**Volume per atom of CuBiSCl2 (Cmcm) as a function of strain along [100] under uniaxial stress**

Calculations with PBE+D3(BJ) in GPAW were used to find the strain along [100] under uniaxial stress that brings the volume per atom of CuBiSCl2 (Cmcm) to 21.245 Å³ within 0.010 Å³. The computed settings are restricted to -2, -1, 0, +1 and +2 %.

The initial calculation at 0 % yields 21.299 Å³. It is known that stretching a crystal usually gives it more volume. As the value so far is too high, the next run used −1 % and yielded 21.249 Å³. This value lies within the tolerance of the target, and the search stops here.